### The strain along [001] under uniaxial stress at which AlAs (zinc blende) reaches a given uniaxial stress

The runs below search for the strain along [001] under uniaxial stress that gives AlAs (zinc blende) a uniaxial stress of −0.325 GPa, allowing 0.070 GPa either way. They were done with PBEsol in GPAW 26.7.0. The data set contains runs for -1, -0.5, +0.5 and +1 %, and for no other settings.

The search starts at +1 %, where the result is 0.732 GPa. So far the value is too high. It is known that more stretching needs more tensile stress. This points to −0.5 % as the next setting, and the run there gives −0.351 GPa. This meets the target of −0.325 GPa within the tolerance. The search took two runs in total. Interpolated between the runs, the point where the value is exactly −0.325 GPa lies at about −0.464 %.